### Finding the biaxial strain in the (100) plane at which HfTi5C3N3 (Cm) reached the density we wanted

We wanted to find the biaxial strain in the (100) plane at which HfTi5C3N3 (Cm) had a density of 6.49 g/cm³, give or take 0.02 g/cm³. For that we ran PBEsol in Quantum ESPRESSO 7.5. Only the settings 0, +1.2, +2.4 and +3.6 % are admissible for the calculations.

We opened with a run at 0 %. It returned 6.86 g/cm³. Since stretching a crystal usually lowers its density, and our value was too high, we went to +1.2 % next. It came out at 6.73 g/cm³. The linear estimate from the last two runs put the target at about +3.4 %, so we went to +3.6 %, the nearest available setting. That gave 6.49 g/cm³. That was within the tolerance, so we stopped there.